Task: set the strain along [100] under uniaxial stress so that the volume per atom of ZnCu2GeSe4 (I-42m) is 21.683 Å³, within 0.010 Å³. Method: PET-MAD-S 1.6. Program: UPET 0.3.1. The available settings are -3.6, -2.4, -1.2 and 0 %. No other setting can be run.

The search starts at -3.6 %. The result is 21.644 Å³. The value is too low. We know that stretching a crystal usually gives it more volume. So we move to -1.2 %. The result is 21.777 Å³.

A linear estimate from the last two runs gives about -2.9 %. The run is made at -2.4 %, the nearest setting. Result: 21.711 Å³. The target 21.683 Å³ falls between two neighbouring settings, -3.6 % and -2.4 %. Neither result is within the tolerance. The search stops here. The nearest result comes from -2.4 % and is 21.711 Å³. Interpolating linearly, the target would be reached at about -2.9 %.